Calculations with HSE06+D4 in the unnamed plane-wave code are used to find, among 11 crystals that contain aluminium, one whose band gap is 6.055 eV within 0.100 eV. Candidates are taken one at a time. Each structure had first been relaxed with PBE.

The table below gives the known mean atomic mass of each candidate.

<table>
<tr><th>candidate</th><th>structure</th><th>mean atomic mass (u)</th></tr>
<tr><td>Be2AlGa3O8</td><td>Pm</td><td>27</td></tr>
<tr><td>Al3As2P</td><td>Imm2</td><td>44</td></tr>
<tr><td>Be2Al3GaO8</td><td>Pm</td><td>21</td></tr>
<tr><td>BeAl2O4</td><td>P2_1/m</td><td>18</td></tr>
<tr><td>MgAlInO4</td><td>R3m</td><td>33</td></tr>
<tr><td>AlN</td><td>wurtzite</td><td>20</td></tr>
<tr><td>AlGaIn2O6</td><td>Cm</td><td>42</td></tr>
<tr><td>AlCuSeS</td><td>R3m</td><td>50</td></tr>
<tr><td>Al2AsP</td><td>Cm</td><td>40</td></tr>
<tr><td>AlInCu2O4</td><td>P-3m1</td><td>42</td></tr>
<tr><td>BeAlGaO4</td><td>P2_1/m</td><td>24</td></tr>
</table>

In earlier results for crystals that contain aluminium, a smaller band gap was mostly found where the mean atomic mass was higher. This relation, limited to crystals that contain aluminium, is used to select candidates.

1. For AlN, the first candidate, the band gap comes out at 5.382 eV.
2. The value is too low. A crystal with a lower mean atomic mass is taken next, BeAl2O4 (18 u), and gives 6.096 eV.

This crystal matches the target within the tolerance and is the one sought.